## The biaxial strain in the (010) plane needed for a target minimum direct gap in Ba3Ti2SnO9 (Cmmm)

This search looks for the biaxial strain in the (010) plane at which the minimum direct gap of Ba3Ti2SnO9 (Cmmm) hits 2.460 eV to within 0.008 eV, using PBEsol as implemented in GPAW 26.7.0. Runs are possible only at -0.75, 0, +0.75 and +1.5 %.

A first calculation at +1.5 % yields 2.304 eV.

With the first run at an end of the range and its value too low, there is just one side left to search. Next in line is 0 %, giving 2.417 eV.

Drawing a straight line through the last two points puts the target near -0.57 %. So we go to -0.75 %, which gives 2.460 eV.

The result lies within the tolerance, and we stop the search at this point.